Here are 11 crystals of space group I4mm. We want one whose elastic constant C13 comes to 138.48 GPa, within 3.00 GPa. Candidates are calculated one after another with PET-OMAD-S in UPET 0.3.1.

The mean nearest-neighbour distance of every candidate is known from previous calculations. Here they are.

```json
[
  {"candidate": "SrCuGe3", "mean nearest-neighbour distance (Å)": 2.611},
  {"candidate": "Hf2NbCN2", "mean nearest-neighbour distance (Å)": 2.215},
  {"candidate": "SrMg2ZnIn", "mean nearest-neighbour distance (Å)": 2.879},
  {"candidate": "VW3Si7Ge", "mean nearest-neighbour distance (Å)": 2.561},
  {"candidate": "ZrIrSi3", "mean nearest-neighbour distance (Å)": 2.428},
  {"candidate": "SrAgGe3", "mean nearest-neighbour distance (Å)": 2.741},
  {"candidate": "SrAuGe3", "mean nearest-neighbour distance (Å)": 2.722},
  {"candidate": "TaNbVC3", "mean nearest-neighbour distance (Å)": 2.117},
  {"candidate": "Zr2Hf2TiN5", "mean nearest-neighbour distance (Å)": 2.184},
  {"candidate": "Hf2TiNb2N5", "mean nearest-neighbour distance (Å)": 2.161},
  {"candidate": "CuAgAu", "mean nearest-neighbour distance (Å)": 2.672}
]
```

For crystals of space group I4mm, the mean nearest-neighbour distance and the elastic constant C13 tend to move in opposite directions. Earlier results show that a larger mean nearest-neighbour distance mostly means a lower elastic constant C13. The search follows that hint.

The search opens with SrMg2ZnIn. Its elastic constant C13 is 30.59 GPa. The result is too low. The next pick is TaNbVC3, with a smaller mean nearest-neighbour distance of 2.117 Å. It returns 138.14 GPa. This crystal is the one the search was looking for.